The maximum zone-centre phonon frequency without LO shift of Cu2GeSe3 (Imm2) is to be brought to 274.15 cm⁻¹, within 0.40 cm⁻¹, by choosing the biaxial strain in the (001) plane. The calculations use the unnamed code with r2SCAN. Calculations can be done at -1, -0.5, 0, +0.5 and +1 % and at no other setting.

The first value, obtained at 0 %, is 269.64 cm⁻¹. The result falls short of the target, and a single run gives no direction. A second run at +0.5 % yields 267.46 cm⁻¹. By a linear estimate from the last two runs, the target lies at about -1.03 %. The next run is at -1 %, the nearest available setting, and gives 273.96 cm⁻¹. This is within the tolerance, and the search ends.